At which biaxial strain in the (001) plane does the volume per atom of TiB (Pnma) reach 10.16 Å³, within 0.01 Å³? LDA calculations in GPAW answer this. The answer is limited to the computed settings, which are -0.5, 0, +0.5 and +1 %.

At +0.5 %, the starting point, the result is 10.24 Å³.

So far the value is too high. It is known that stretching a crystal usually gives it more volume. Accordingly -0.5 % is tried next and yields 10.08 Å³.

A linear estimate through the last two points gives about 0.00 %, so the next run is at 0 %. It yields 10.16 Å³.

With this run the target of 10.16 Å³ is reached within the tolerance, after three runs in all.